### Finding a target surface energy within films with (11-20) faces

Among 12 films with (11-20) faces, I search for a surface energy of 1.984 J/m² within 0.060 J/m², using LDA in Quantum ESPRESSO 7.5 for one candidate after another.

Earlier calculations provide the mean nearest-neighbour distance for each candidate, as follows.

```
candidate         crystal structure   film  mean nearest-neighbour distance (Å)
NaYF4(11-20)                   R-3m  7.7 Å                                 2.16
MgZn3CdS5(11-20)                R3m  7.7 Å                                 2.28
ScAlO3(11-20)                   R3c  5.0 Å                                 1.86
AlGaO3(11-20)                   R3c  4.9 Å                                 1.82
SrPtAs(11-20)              P6_3/mmc  8.4 Å                                 2.62
Pb2TeSe(11-20)                 R-3m  8.8 Å                                 2.88
KScO2(11-20)                   R-3m  7.9 Å                                 2.17
Ti3NbN4(11-20)                 R-3m  7.4 Å                                 2.01
RbScO2(11-20)                  R-3m  6.4 Å                                 2.18
K2ICl(11-20)                   R-3m  9.1 Å                                 3.06
LiAsO3(11-20)                   R-3  7.2 Å                                 1.81
GePb(11-20)                    R-3m  5.1 Å                                 2.81
```

In earlier results for films with (11-20) faces, the surface energy mostly falls as the mean nearest-neighbour distance rises, so a larger mean nearest-neighbour distance points to a lower surface energy. I picked candidates on that basis.

1. I start with NaYF4(11-20), whose surface energy comes out at 0.657 J/m².
2. Since the value is below the target, I choose AlGaO3(11-20), whose mean nearest-neighbour distance is smaller at 1.82 Å. Its result is 1.962 J/m².

So this crystal is the one I was looking for, found after two runs.